Problem: at which pressure does the density of Sr2ZrTiO6 (P4/mmm) reach 5.55 g/cm³, within 0.01 g/cm³? I answer this with LDA calculations in the unnamed plane-wave code. I can only carry out calculations at 0, 2, 4 and 6 GPa and at no other setting.

A first run at 2 GPa yields 5.44 g/cm³. So far the value is too low. From physics, pressure raises the density. I therefore continue with 6 GPa, and the result is 5.55 g/cm³. I am now within the tolerance of the target and stop after two runs.